The question was which of 16 films that contain titanium had a density of states near the Fermi level of 0.578 states/eV per atom, within 0.030 states/eV per atom. The density of states near the Fermi level was calculated for one candidate at a time with PBEsol in Quantum ESPRESSO.

Values of mean nearest-neighbour distance from earlier calculations were available for all candidates and are given below.

```
candidate        crystal structure                    film  mean nearest-neighbour distance (Å)
TiPdSi2(010)                Pmc2_1                   9.5 Å                               2.4143
TiNi4W(100)                   C2/m                  15.4 Å                               2.5081
TiAlCo2(110)                     –  8 Å, Ti at the surface                               2.4272
TiAlRu2(110)               Heusler                   4.3 Å                               2.4694
TiMo2(010)                  P2_1/m                   8.8 Å                               2.5996
TiGaSb(100)                   Fdd2                   3.9 Å                               2.6061
TiSi(010)                     Pnma                   7.3 Å                               2.4355
TiIn(110)                   P4/mmm                  10.5 Å                               2.9006
Zr2Ti2NbN5(100)               C2/m                  17.9 Å                               2.0912
TiAlN2(11-20)                 R-3m                   7.2 Å                               1.9877
Ti2CO(11-20)                  R-3m                   6.0 Å                               2.0241
ZrTi4N5(001)                  Immm                   7.6 Å                               2.0133
Ti2CN(110)                  P4/mmm                   4.2 Å                               2.0561
TiNi3(0001)               P6_3/mmc                  18.5 Å                               2.4579
TiS(10-10)               NiAs type                   5.6 Å                               2.3874
TiAl3(100)                  I4/mmm                   7.6 Å                               2.6965
```

Earlier results for films that contain titanium showed that those with a larger mean nearest-neighbour distance mostly had a higher density of states near the Fermi level, and this guided the choice of candidates.

1. For the first candidate, Zr2Ti2NbN5(100), the result was 0.392 states/eV per atom.
2. To raise the value, TiPdSi2(010) was calculated next, its mean nearest-neighbour distance being 2.4143 Å and thus larger. The result was 0.560 states/eV per atom.

This was the crystal sought, and the search ended after two runs.